## Mean nearest-neighbour distance of GaInCdSe4 (I-4) as a function of biaxial strain in the (110) plane

The biaxial strain in the (110) plane at which the mean nearest-neighbour distance of GaInCdSe4 (I-4) equals 2.4981 Å, to within 0.0010 Å, is found by calculations in VASP with PBE. Only the following settings are available for calculation: -4.5, -3, -1.5 and 0 %.

First run: 0 %, result 2.5180 Å. The current result is too high. It is known that stretching a crystal usually moves its atoms apart. The search therefore moves to -3 %, which yields 2.4987 Å. The tolerance is met, so no further run is needed.